Screening crystals of two elements for a target value of density

This section follows a search among 11 crystals of two elements for a density of 2.92 g/cm³, within 0.50 g/cm³, in which the candidates are calculated one at a time with PBE in VASP 6.6.1. The table below lists the mean atomic mass, already known, for each of the candidates.

```
candidate          mean atomic mass (u)
PtIr2 (P4/mmm)                      193
GdN (CsCl type)                      86
CdIr (P6/mmm)                       152
GaAs5 (P6/mmm)                       74
VGe (zinc blende)                    62
NaH2 (P-6m2)                          8
Rb2Sb (Pn-3m)                        98
WTe (CsCl type)                     156
Be7Te (P-6)                          24
Ti2Ga3 (P-3m1)                       61
Cu2Sb3 (P6/mmm)                      98
```

Previous calculations on crystals of two elements indicate that the density is mostly higher where the mean atomic mass is higher. This relation, limited to crystals of two elements, is used to choose the next candidate.

For the first candidate, NaH2, the density is found to be 1.06 g/cm³.

Being too low, this points towards a higher mean atomic mass. The candidate Be7Te, with a mean atomic mass of 24 u, gives 3.10 g/cm³.

The value lies within the tolerance, so this is the crystal the search was meant to find.